Calculations with MACE-MPA-0 in MACE are used to find the share of Ge replaced by Si at which NdMn6Ge6 (P6/mmm) has a volume per atom of 14.155 Å³, to within 0.100 Å³. Calculations are available for 0, 16.7, 50, 83.3 and 100 % only.

The first calculation, at 50 %, results in 14.337 Å³.

This is too high, and the direction of the required change is not known from one run, so a second run is made at 83.3 %. It gives 13.822 Å³. The results for the neighbouring settings 50 % and 83.3 % bracket the target of 14.155 Å³, and no setting in between is available. Neither is within the tolerance. 50 % is closest, with 14.337 Å³. By linear interpolation the target corresponds to about 62 %.